Among 10 crystals that contain phosphorus, I looked for one with an elastic constant C11 of 120 GPa, within 5 GPa, calculating the elastic constant C11 with SevenNet-l3i5 in SevenNet for one candidate at a time. The following table gives the formation energy of the candidates, taken from earlier calculations.

| candidate | formation energy (eV/atom) |
|---|---|
| MgRhP2 (R3m) | -0.177 |
| LuPd4P2 (P4_2/mnm) | -0.807 |
| Ga5As2P3 (R3m) | -0.385 |
| Ga4SbAs2P (R3m) | -0.284 |
| Ti4P2C (P-62m) | -1.170 |
| Al2In4As3P3 (P3m1) | -0.314 |
| Mn3Ni3BiP2 (P-6) | -0.283 |
| Ga6Sb3As2P (P31m) | -0.209 |
| ThNi2P2 (P4/nmm) | -1.049 |
| V6AlP (Pm-3) | -0.389 |

For crystals that contain phosphorus, earlier results indicate that the elastic constant C11 is mostly lower where the formation energy is higher. The choice of candidates followed this. The search began with Ga4SbAs2P, which gave 104 GPa. As the value was too low, I moved to Ga5As2P3, whose formation energy of -0.385 eV/atom is lower. It gave 121 GPa. That result identifies the crystal I was looking for, and no further candidates were examined.